We're looking among 12 crystals that contain zinc for one with a shear modulus of 37.0 GPa, give or take 3.0 GPa. Each candidate is calculated with MACE-MPA-0 in MACE 0.3.16, one after the other.

Earlier calculations give us the mean nearest-neighbour distance for each candidate. They are collected here:

```
candidate            mean nearest-neighbour distance (Å)
Zn4SeS3 (P-43m)                                     2.38
Zn6CuO7 (R3m)                                       2.00
Zn2FeRu3Si2 (I4mm)                                  2.52
Zn6CdO7 (R3m)                                       2.01
Mg2ZnHgTe3Se (Aem2)                                 2.67
Mg2Zn3CdO6 (Pmmm)                                   2.14
Mg3ZnCd2O6 (P1)                                     2.02
Zn4Si2GeSnN8 (P1)                                   1.86
MgZn4CdO6 (P2/m)                                    2.16
Zn4Si3GeN8 (P1)                                     1.84
Zn2CoTe3 (Imm2)                                     2.59
Zn2SiGeSb4 (Pc)                                     2.63
```

We can lean on what is known for crystals that contain zinc. There, those with a larger mean nearest-neighbour distance have mostly shown a lower shear modulus, and this guides the choice.

We start with Mg3ZnCd2O6, and its shear modulus comes out at 31.3 GPa. We're under the target, so the next candidate should have a smaller mean nearest-neighbour distance. Zn6CdO7 has 2.01 Å, and it comes out at 35.6 GPa. Since the result is within the tolerance of the target value, this is the crystal we wanted.